Among 11 crystals of two elements, a crystal with a bulk modulus within 1.0 GPa of 90.9 GPa is sought. Each candidate is calculated in turn with GFN1-xTB, using tblite 0.8.0. For each candidate, the volume per atom from earlier calculations is given in the table.

```
candidate	structure	volume per atom (Å³)
SiGe11	Cm	24.19
Ge7Sn	P3m1	25.21
Si5Sn3	P-43m	25.58
Ge4C	I-4m2	19.23
GeSn4	R-3m	31.83
Ge4C	C2/m	19.29
Si3Ge	Fmm2	23.70
SiGe	Pmna	23.05
Ge4Sn	R3m	25.85
Ge3C	P-4m2	18.28
GeSn	Pmma	28.30
```

Since earlier results for crystals of two elements mostly pair a larger volume per atom with a lower bulk modulus, the candidates are chosen accordingly. Starting with Ge4C (C2/m), the result is 87.4 GPa. Below the target, the search moves to a smaller volume per atom and takes Ge3C (18.28 Å³). This gives 95.6 GPa. From a straight line through the two latest results, the target corresponds to a volume per atom of roughly 18.86 Å³. Among the remaining crystals, Ge4C (I-4m2) (19.23 Å³) is closest. Its result is 91.3 GPa. The crystal matches the target value 90.9 GPa within the tolerance, which ends the search.